To find which of 13 crystals of space group P-43m that contain arsenic has a bulk modulus of 107.4 GPa within 6.0 GPa, calculations with PBEsol in VASP were carried out candidate by candidate. Earlier calculations have provided the mean nearest-neighbour distance for each candidate. These values are given below.

```
candidate    mean nearest-neighbour distance (Å)
Al3InAs4                                  2.4863
Ga4Sb3As                                  2.5535
Al4Sb3As                                  2.5670
Nb4Fe4Sb3As                               2.5095
Li4Mg4Bi3As                               2.7910
Ga3AlAs4                                  2.4539
Ga4As3P                                   2.4047
InB3As4                                   2.1967
Li4ZnCd3As4                               2.6301
Cu3AsSe4                                  2.3775
Al3BAs4                                   2.2616
Li4Mg4BiAs3                               2.7085
Nb4Fe4SbAs3                               2.4559
```

Earlier results for crystals of space group P-43m that contain arsenic show that those with a larger mean nearest-neighbour distance mostly have a lower bulk modulus. This relation was used to guide the choice of candidates. A value of 37.2 GPa was obtained for the first candidate, Li4Mg4Bi3As. A crystal with a smaller mean nearest-neighbour distance was needed after this low value, and Ga4Sb3As, at 2.5535 Å, was calculated, giving 55.1 GPa. Too low a result led to the choice of a crystal with a smaller mean nearest-neighbour distance, namely Ga4As3P (2.4047 Å), which yielded 73.1 GPa. This result is too low, so a candidate with a smaller mean nearest-neighbour distance was taken next: Cu3AsSe4, with a mean nearest-neighbour distance of 2.3775 Å. It gave 73.3 GPa. As the value fell short of the target, Al3BAs4, whose mean nearest-neighbour distance is smaller at 2.2616 Å, was calculated next and gave 83.0 GPa. Too low a result led to the choice of a crystal with a smaller mean nearest-neighbour distance, namely InB3As4 (2.1967 Å), which yielded 103.5 GPa. This crystal is thus the one that was looked for, and no further candidates were calculated.